Finding the strain along [0001] under uniaxial stress that gives Hf2WMo3N6 (P3m1) its target uniaxial stress

For Hf2WMo3N6 (P3m1), we are looking for the strain along [0001] under uniaxial stress that gives a uniaxial stress of 3.704 GPa within 0.800 GPa. Each run is a PET-OMAD-S calculation in UPET. Only -1.6, -0.8, +0.8 and +1.6 % are open to us as settings for the runs.

The first run, at +1.6 %, gives 8.261 GPa. Our current value is too high, and more stretching needs more tensile stress. That tells us which side to search, so the next setting was +0.8 %, giving 4.225 GPa. That result falls inside the tolerance, which completes the search.